I want to find, among 15 chlorine-doped crystals, one with a substitution energy of 1.239 eV within 0.300 eV. Each candidate is calculated separately with r2SCAN+D3(BJ) in the unnamed code. For each candidate I already know the distance to the site's neighbours from earlier calculations:

| candidate | crystal structure | defect | mean distance to neighbours (Å) |
|---|---|---|---|
| HfS2 | CdI2 type | Cl-doped, cell of 27 atoms | 2.6782 |
| Zr3PtTe4S4 | Pm | Cl-doped, cell of 24 atoms | 2.8937 |
| CaCu2O3 | Pmmn | Cl-doped, cell of 48 atoms | 2.1266 |
| Hf2SeS3 | P3m1 | Cl-doped, cell of 24 atoms | 2.6565 |
| NbSe2 | P6_3/mmc | Cl-doped, cell of 24 atoms | 2.6088 |
| TiTaMo2S8 | Pmm2 | Cl-doped, cell of 48 atoms | 2.5006 |
| W2Se3S | P3m1 | Cl-doped, cell of 24 atoms | 2.5347 |
| TaSn2Se4S2 | P3m1 | Cl-doped, cell of 36 atoms | 2.8005 |
| ZrTiSe4 | P2/m | Cl-doped, cell of 24 atoms | 2.6769 |
| SnS2 | CdI2 type | Cl-doped, +1.6% biaxial strain in the (0001) plane, cell of 27 atoms | 2.7751 |
| PtTeS | P-3m1 | Cl-doped, cell of 24 atoms | 2.6369 |
| Al2O3 | R-3c | Cl-doped, cell of 40 atoms | 2.2167 |
| TiS | WC type | Cl-doped, cell of 54 atoms | 2.5032 |
| AlMoB | Cmcm | Cl-doped, cell of 30 atoms | 2.1608 |
| TiPt3Se7S | Pm | Cl-doped, cell of 24 atoms | 2.5442 |

Among chlorine-doped crystals, a larger distance to the site's neighbours has mostly gone with a lower substitution energy in earlier results, and this guides my choice. My first choice is Cl-doped SnS2, which gives −0.166 eV. To bring the value up I need a smaller distance to the site's neighbours, so I calculate Cl-doped ZrTiSe4 (2.6769 Å) and find −0.952 eV. Contrary to the rule of thumb, Cl-doped ZrTiSe4 brings me further from the target. I note that the distance to the site's neighbours is not all that counts and carry on. Since that falls short, I pick Cl-doped W2Se3S, with the smaller distance to the site's neighbours of 2.5347 Å. Its result is 1.121 eV. That matches the target of 1.239 eV within the tolerance, so I stop here.